At which strain along [010] under uniaxial stress does the density of HfO2 (Pca2_1) equal 10.783 g/cm³, within 0.007 g/cm³? Calculations with PBEsol in VASP 6.6.1 settle it. Settings are fixed in advance. They are -1.6, -0.8, 0, +0.8 and +1.6 %, and runs are possible at these only.

First run: at 0 %, the value is 10.704 g/cm³. The value so far is too low. It is known that stretching a crystal usually lowers its density. The next setting is therefore -1.6 %. It gives 10.778 g/cm³. The result meets the target of 10.783 g/cm³ within the tolerance. The search stops after two runs.